We search for the pressure that brings the lattice parameter c of LaIrGe3 (I4mm) to 10.0826 Å within 0.0090 Å, using PBE in CP2K. Runs are available at 0, 2, 4 and 6 GPa and at no other setting.

A first calculation at 0 GPa gives 10.2058 Å.

It is known that pressure usually shortens the lattice parameters. As the present result is too high, the search continues with 2 GPa and finds 10.1383 Å.

A straight line through the two latest points meets the target near 3.7 GPa. At 4 GPa, the closest available setting, we obtain 10.0777 Å.

The result lies within the tolerance, which ends the search after three runs.